## Adjusting the biaxial strain in the (0001) plane to set the in-plane stress of SiGe2Sn (R3m)

For SiGe2Sn (R3m), the aim was to find the biaxial strain in the (0001) plane at which the in-plane stress came to -2.03 GPa, to within 0.40 GPa. This was done by calculations with PBEsol, using GPAW 26.7.0. Calculations could be performed at -3, -1.5, +1.5 and +3 %, and at these settings alone.

The search began at +3 %, where the value came out at 3.83 GPa.

The current result was too high. As more stretching needs more tensile stress, the setting was moved to -1.5 %, where the value came out at -2.19 GPa.

Since the value was within the tolerance, the search concluded, having required two runs in all.